### Crystals of four elements selected by effective hole mass

Among 13 crystals of four elements, one with an effective hole mass of 0.16 mₑ within 0.04 mₑ is sought. Candidates are calculated one after another using r2SCAN+D3(BJ) in VASP 6.6.1. The calculations start from structures that had already been relaxed with PBE+D3(BJ).

Each candidate's minimum direct gap has been determined in earlier calculations. The values are as follows.

| candidate | minimum direct gap (eV) |
|---|---|
| BiAsTeSe2 (R3m) | 0.603 |
| Ca3Ga2Cl2O5 (I4/mmm) | 4.075 |
| GaBAsN (P-6m2) | 0.893 |
| BiSb3Te4Se2 (Pm) | 0.307 |
| Ga4In4Se5S3 (P3m1) | 1.016 |
| Al2Ga5InTe8 (P3m1) | 1.022 |
| AlGaBN3 (P6_3mc) | 1.853 |
| Bi2Sb2Se3S3 (R3m) | 0.507 |
| Ga3InSeS3 (P3m1) | 1.563 |
| Bi2Sb2Te3S3 (R3m) | 0.486 |
| Na4SrTe2F2 (P4/mmm) | 1.100 |
| BiSbTeSe2 (R3m) | 0.568 |
| ZnPbSeS (P3m1) | 0.511 |

In earlier work on crystals of four elements, crystals with a larger minimum direct gap were mostly found to have a larger effective hole mass. The search uses this tendency to select candidates.

The first candidate is Ca3Ga2Cl2O5, with an effective hole mass of 1.43 mₑ.

The value lies above the target. The search therefore moves to GaBAsN, with a smaller minimum direct gap of 0.893 eV, and obtains 0.21 mₑ.

A linear estimate from the last two results puts the target near a minimum direct gap of 0.763 eV. The nearest remaining candidate is BiAsTeSe2, at 0.603 eV, which yields 0.15 mₑ.

This crystal thus meets the target of 0.16 mₑ within the tolerance and ends the search after three runs.